# Which of the crystals that contain zinc has the required band gap

The task is to find which of 16 crystals that contain zinc has a band gap of 1.77 eV, within 0.10 eV. The band gap is computed with r2SCAN in VASP 6.6.1, one candidate at a time. The mean atomic mass is already known for every candidate and is listed below.

| candidate | mean atomic mass (u) |
|---|---|
| MgZn5TeSe3S2 (Pm) | 64.99 |
| ZnHg4Te5 (R3m) | 150.57 |
| Sc2ZnSe4 (spinel) | 67.31 |
| Zn3In (I4/mmm) | 77.74 |
| MgSc4ZnSe8 (F-43m) | 64.38 |
| ZnCo2Si (P4/mmm) | 52.83 |
| ZnSiN2 (R-3m) | 30.37 |
| ZnCdSn4O10 (Amm2) | 50.79 |
| ZnCd2Te3 (Imm2) | 112.17 |
| Zn2GeSnAs4 (Ama2) | 77.72 |
| Zn2SeS (P-4m2) | 60.45 |
| Mg3ZnTeSe3 (Imma) | 62.85 |
| MgZn3O4 (Pm-3m) | 35.56 |
| ZnCuO2 (P4/mmm) | 40.23 |
| Zn5Se2S3 (Cm) | 58.10 |
| Mg2Zn2SiSnO8 (C2/m) | 32.44 |

In earlier results for crystals that contain zinc, candidates with a higher mean atomic mass mostly showed a smaller band gap. That trend guides the selection here.

We start with Sc2ZnSe4. It gives 0.53 eV.

Too low. We move to a crystal with a lower mean atomic mass, namely ZnSiN2 (30.37 u), which gives 2.88 eV.

According to a straight line through the two most recent results, the target corresponds to a mean atomic mass of about 47.82 u. The candidate closest to this value is ZnCdSn4O10, with 50.79 u, and it produces 1.31 eV.

The last two results, joined by a straight line, indicate a mean atomic mass of about 44.81 u. The next candidate is therefore ZnCuO2, whose mean atomic mass of 40.23 u is closest, and the calculation gives 0.00 eV.

The result for ZnCuO2 moved away from the target, against the rule of thumb, so mean atomic mass is not all that counts. The search continues. Since the value is too low, the next choice is Mg2Zn2SiSnO8, whose mean atomic mass of 32.44 u is lower. It yields 2.59 eV.

A straight line through the last two results suggests a mean atomic mass near 34.91 u. MgZn3O4, at 35.56 u, is the nearest remaining candidate and yields 1.84 eV.

That result is within the tolerance, so this crystal is the one sought.